Goal: a lattice parameter a of 3.063 Å for In2NiAg (P3m1), within 0.010 Å, by adjusting the pressure. All runs use r2SCAN in VASP 6.6.1. In this workflow I am limited to the settings 0, 4, 8, 12 and 16 GPa.

The first run, at 16 GPa, gives 2.991 Å. The value so far is too low. Since pressure usually shortens the lattice parameters, I moved to 8 GPa, which gave 3.070 Å. The value is within the tolerance, which completes the search in two runs. If I interpolate between the runs, exactly 3.063 Å corresponds to roughly 8.71 GPa.